For CdO (wurtzite), the biaxial strain in the (11-20) plane is sought at which the in-plane stress equals 1.153 GPa to within 0.200 GPa. The runs use PET-OMat-S in UPET. Calculations can be done at -2, -1, +1 and +2 % and at no other setting.

A first calculation at −2 % yields −1.481 GPa.

It is known that more stretching needs more tensile stress. With the current value too low, the search continues at −1 %, which yields −0.824 GPa.

A straight line through the last two runs reaches the target at about +2.0 %. The nearest setting available is +2 %, which gives 1.974 GPa.

A straight line through the two latest results crosses the target near +1.1 %. The closest available setting is +1 %, and it yields 1.017 GPa.

With this value the target of 1.153 GPa is met, and no further run is needed.